### Data on crystals of space group Fd-3m: selection by bulk modulus

A crystal with a bulk modulus of 190.07 GPa, to within 4.00 GPa, is to be found among 8 crystals of space group Fd-3m. Each candidate is calculated in turn with PET-MAD-S 1.6+D3(BJ) in UPET. The following table lists the candidates together with their volume per atom, taken from earlier calculations.

| candidate | volume per atom (Å³) |
|---|---|
| Ge3N4 | 9.775 |
| Si3N4 | 8.154 |
| AgSbO3 | 13.549 |
| TaAgO3 | 13.984 |
| Sn3N4 | 13.056 |
| AgNbO3 | 14.009 |
| AgPO3 | 9.600 |
| Zr3N4 | 13.439 |

Among crystals of space group Fd-3m, a larger volume per atom has mostly been found together with a lower bulk modulus in earlier results, and the selection was guided accordingly.

The calculation for the first candidate, TaAgO3, yields 128.78 GPa. With the result too low, Sn3N4 is taken next, as its volume per atom of 13.056 Å³ is smaller. It gives 191.47 GPa. The target 190.07 GPa is thereby met, so this crystal was taken as the one looked for.